Among 12 crystals that contain iron, a crystal with a net spin moment per atom outside the frozen 4f shells of 0.35 μB (tolerance 0.06 μB) is sought. Candidates are calculated one after the other with PBE using VASP.

The table below lists the candidates together with their volume per atom, as obtained in earlier calculations.

```
candidate            volume per atom (Å³)
Pr3Tm2Fe2 (C2/c)                     26.1
Tb5FeSb9 (P4/n)                      27.1
HoAl2Fe2Ge (P6/mmm)                  15.8
Ho2TmAl8Fe3 (Immm)                   17.6
TmFe6Si6 (Cmcm)                      12.5
Sm2Zn3Fe3Si3 (Amm2)                  16.8
PrFe4As12 (Im-3)                     17.2
SmFeCo3B (P6/mmm)                    12.8
Tm2Fe17B3 (R-3m)                     12.3
SmTmFe4Co13 (R3m)                    12.9
Nd9FeMo4 (P6_3/mmc)                  26.2
Sm2FeGe3 (P6/mmm)                    20.9
```

Earlier results for crystals that contain iron show that a larger volume per atom mostly goes with a smaller net spin moment per atom outside the frozen 4f shells. This is used to guide the choice of candidates. The first candidate is Tb5FeSb9, and its net spin moment per atom outside the frozen 4f shells comes out as 0.18 μB. Too low a value calls for a smaller volume per atom, and Pr3Tm2Fe2, with 26.1 Å³, is calculated next, yielding 0.00 μB. With Pr3Tm2Fe2, the distance to the target increases, so the volume per atom cannot be the only relevant quantity. The search is carried on. Since the result is too low, a smaller volume per atom is required. The candidate Ho2TmAl8Fe3 (17.6 Å³) gives 0.36 μB. The search is ended here, since this crystal is the one sought. It was found after three runs.